This memo describes a search for the biaxial strain in the (001) plane at which NiAgPt2Si4 (Pm) has a volume per atom of 15.3 Å³, with a tolerance of 0.1 Å³. The calculations use MACE-MPA-0 in MACE 0.3.16. Calculations are available only at the following settings: -1.5, 0, +1.5 and +3 %.

A first calculation at 0 % yields 14.8 Å³. With the result too low, the next setting is chosen on the side indicated by physics: stretching a crystal usually gives it more volume. The run at +3 % returns 15.3 Å³. The result agrees with the target of 15.3 Å³ within the tolerance, so no further runs are needed.